This section searches 14 crystals of space group P3m1 for one whose maximum zone-centre phonon frequency without LO shift is 335 cm⁻¹, within 20 cm⁻¹. Each candidate is calculated in turn with r2SCAN in the unnamed plane-wave code. Each candidate's mean atomic mass is known beforehand and is shown in the following table.

| candidate | mean atomic mass (u) |
|---|---|
| MgCdSeS | 62 |
| Cu2AgRu | 84 |
| AuBO2 | 60 |
| Ga3P2N | 48 |
| MgZn3O4 | 36 |
| Al3CuPt | 68 |
| AlBPN | 21 |
| Al5InSb6 | 82 |
| AlGaInAs3 | 73 |
| Cd2TeS | 96 |
| Al6SbAs4P | 51 |
| VSiC2 | 26 |
| GaIn3N4 | 59 |
| TaNbSi | 101 |

Since earlier results for crystals of space group P3m1 show that those with a higher mean atomic mass mostly have a lower maximum zone-centre phonon frequency without LO shift, the mean atomic mass of each candidate offered a guide to where its maximum zone-centre phonon frequency without LO shift would lie. The first candidate is AlBPN, and its maximum zone-centre phonon frequency without LO shift comes out as 833 cm⁻¹. The result lies above the target. The next candidate therefore has a higher mean atomic mass: GaIn3N4, at 59 u, which gives 670 cm⁻¹. This is above the target, and Cu2AgRu is chosen next for its higher mean atomic mass of 84 u. It yields 241 cm⁻¹. A straight line through the last two results puts the target at a mean atomic mass of about 79 u. Of the candidates left, Al5InSb6 comes nearest (82 u), and it gives 329 cm⁻¹. With this, the search has found the crystal it was looking for after four runs.